This memo describes a search for the biaxial strain in the (001) plane at which TaC (rock salt) has a density of 14.13 g/cm³, with a tolerance of 0.04 g/cm³. The calculations use PBE in GPAW 26.7.0. Only the following settings can be evaluated: -1.6, -0.8, 0, +0.8 and +1.6 %.

At 0 %, the initial run gives 14.28 g/cm³. The value so far is too high. Since stretching a crystal usually lowers its density, the next run uses +0.8 %, which gives 14.10 g/cm³. This is within the tolerance of the target, and the search ends. An interpolation between the runs places the exact value of 14.13 g/cm³ at approximately +0.667 %.